# Locating the biaxial strain in the (001) plane that yields a desired volume per atom for Sn7C (P-43m)

For Sn7C (P-43m), we vary the biaxial strain in the (001) plane until the volume per atom matches 30.20 Å³ to within 0.05 Å³, calculated with PET-OMat-S in UPET. Calculations are available only at -4.5, -3, -1.5 and 0 %.

The search begins at 0 %, with a result of 30.87 Å³. -3 % is chosen next because the value is too high and stretching a crystal usually gives it more volume. This run gives 30.22 Å³. The result is close enough to the target of 30.20 Å³, so no further runs are needed.